Target: a bulk modulus of 195.38 GPa for Nb (bcc), within 1.00 GPa. The share of Nb replaced by Ta is varied. Runs use PBEsol in VASP 6.6.1. Runs are available only at 0, 25, 50, 75 and 100 %.

The first run is at 75 %. It gives 203.50 GPa. Too high. A second run at 25 % shows which way to go. It gives 189.26 GPa. A straight line through the two latest runs meets the target at about 46 %. At 50 %, the nearest setting, the run gives 195.63 GPa. This meets the target of 195.38 GPa. No further runs.